At which biaxial strain in the (111) plane does BaCaTi2O6 (Fm-3m) have a mean nearest-neighbour distance of 2.117 Å? A deviation of up to 0.001 Å is accepted. The search uses r2SCAN+SOC calculations run in the unnamed code. Only the settings -1.5, -0.75, 0, +0.75 and +1.5 % are available for runs.

At 0 %, the first run gives 2.127 Å.

The last result was too high. It follows from physics that stretching a crystal usually moves its atoms apart. The search accordingly proceeds to -1.5 %. The run gives 2.108 Å.

A linear estimate from the last two runs gives about -0.79 %. The closest setting available is -0.75 %. The run there gives 2.117 Å.

The condition is fulfilled. No further runs are needed.